The question is which of 10 crystals of four elements has a band gap of 1.37 eV. A tolerance of 0.10 eV is allowed. Each candidate is calculated one at a time with r2SCAN in VASP 6.6.1. The structures used here come from a relaxation with PBE. The mean atomic mass is known for all candidates. The table gives it.

```
candidate   structure  mean atomic mass (u)
LuTlSeS           R3m                   123
Sr2NbInO6       Fm-3m                    48
Sr2LaTaAs4       C2/m                    99
KLaSn2O6       P4/mmm                    51
Lu2ScInN4         R3m                    71
LaLu2YO6       P4/mmm                    67
Mg2HfTiO6        Pmm2                    37
CoIrRu2Si8       R-3m                    56
CsInSn2O6      P4/mmm                    58
SrSc2TiO6         R32                    32
```

The choice rests on earlier results for crystals of four elements. There, a higher mean atomic mass mostly comes with a smaller band gap. First candidate: SrSc2TiO6, with a band gap of 2.50 eV. This is too high. So a crystal with a higher mean atomic mass comes next. That is KLaSn2O6, with a mean atomic mass of 51 u. It gives 1.84 eV. The linear estimate from the last two results is a mean atomic mass of about 65 u. The closest remaining candidate is LaLu2YO6, with 67 u. Its result is 2.52 eV. LaLu2YO6 did not behave as expected. Its value moved away from the target. The mean atomic mass alone does not decide the result. We continue. Since the result is above the target, I picked Sr2LaTaAs4, with a higher mean atomic mass of 99 u. Its result is 0.00 eV. The result lies below the target. So we move to a lower mean atomic mass. Lu2ScInN4, with 71 u, gives 1.33 eV. This crystal meets the target of 1.37 eV. The search stops here.